To find the share of Al replaced by Ga at which Al4TeSeS2 (single layer) has a lattice parameter b of 6.4878 Å (within 0.0003 Å), I did a series of r2SCAN runs with the unnamed plane-wave code. I should mention that I'm limited to 0, 12.5, 62.5, 87.5 and 100 %, and runs at any other setting aren't possible.

To begin with I did a run at 87.5 % and got 6.4871 Å.

This falls short of the target. With only one point it is unclear in which direction to move, so the next run was at 62.5 %, which gave 6.4869 Å.

That step went the wrong way, so the next run was at 100 %, on the other side. It gave 6.4878 Å.

That falls within the tolerance, so no further runs were needed.